The question here is which of 11 crystals that contain arsenic has a maximum atomic spin moment of 0.80 μB, within 0.10 μB. The maximum atomic spin moment is calculated with LDA in CP2K 2026.2, one candidate at a time. The relaxation of the structures was done separately, with PBE, before these calculations.

For reference, these are the densities of states near the Fermi level of the candidates, known from earlier calculations:

```
candidate          DOS within 0.2 eV of the Fermi level (states/eV per atom)
TiMnSbAs (P3m1)                                                         0.69
Cr2AsP (Pmn2_1)                                                         1.03
Cr2AsP (P-6m2)                                                          0.67
Ca2VAsO6 (I4/m)                                                         0.44
Mn3AsC (Pm-3m)                                                          0.99
TiMnBiAs (P3m1)                                                         0.73
Mn2SbAsO6 (R3m)                                                         0.15
MnAs (NiAs type)                                                        0.63
NaFe2As2 (I4/mmm)                                                       0.79
CrAs (NiAs type)                                                        0.60
Mn3Ni3AsP2 (P-6)                                                        0.76
```

Among crystals that contain arsenic, a higher density of states near the Fermi level has mostly gone with a smaller maximum atomic spin moment in earlier results. That helped decide which candidate to try.

First came TiMnSbAs. Its maximum atomic spin moment came out at 3.50 μB. Since the result is above the target, I moved to a higher density of states near the Fermi level and took Cr2AsP (Pmn2_1) (1.03 states/eV per atom), which gave 0.83 μB. Since that is close enough to 0.80 μB, this crystal is the one the search was meant to find, and the search ends after two runs.